I looked for the pressure at which the lattice parameter c of SiPbAs2 (R3m) hits 25.08 Å (tolerance 0.08 Å), using PET-MAD-S 1.6+D3(BJ) in UPET 0.3.1. Runs are only available at 0, 1.5, 3 and 4.5 GPa.

The first run, at 0 GPa, gives 26.69 Å. So far the result is too high. Because pressure usually shortens the lattice parameters, the setting moves to 3 GPa, which gives 25.40 Å.

Correct direction, too small a step. Next run at 4.5 GPa: 25.06 Å. That meets the target of 25.08 Å within the tolerance, so no further runs are needed. An interpolation between the runs puts exactly 25.08 Å at about 4.41 GPa.